Among 15 crystals that contain cadmium, we look for one that reaches a maximum zone-centre phonon frequency without LO shift of 276.19 cm⁻¹, within 10.00 cm⁻¹, calculating each candidate with PET-OMAD-S in UPET.

The following table shows the mean atomic mass, known in advance for every candidate.

```
candidate    structure  mean atomic mass (u)
Cd2HgTe3         I-4m2                 134.7
Zn3Cd3SeS5          Cm                  64.4
Cd2HgS3           P3m1                  86.9
SrCaCd4As4        C2/m                  87.7
CdGeSbP            R3m                  84.4
CdHg4S5            R3m                 107.5
Cd3SnSe4        P4/mmm                  96.5
MgCdGe2O6           R3                  37.8
Mg2BeCd2Te5        R3m                  92.0
MgCdHgS3          P3m1                  72.2
CdSn3Se4          R-3m                  98.1
InCdS2Br          C2/m                  74.3
Cd4TeSe2S         C2/m                  95.9
MgCd2Te3          P3m1                 105.3
Cd3TeSeS          Imm2                  96.0
```

Earlier results for crystals that contain cadmium show that those with a higher mean atomic mass mostly have a lower maximum zone-centre phonon frequency without LO shift, and this guides the choice of the next candidate.

A first calculation for CdGeSbP yields 290.76 cm⁻¹. The result lies above the target. We therefore turn to Cd2HgS3, whose mean atomic mass of 86.9 u is higher, and obtain 288.29 cm⁻¹. This is too high, so the next candidate has a higher mean atomic mass: Mg2BeCd2Te5, with 92.0 u. It gives 463.35 cm⁻¹. The value for Mg2BeCd2Te5 moves the wrong way. Clearly the mean atomic mass is not all that counts. A higher mean atomic mass should bring the value down, so we try CdHg4S5 (107.5 u) and find 284.27 cm⁻¹. That matches the target of 276.19 cm⁻¹, and the search stops after four runs.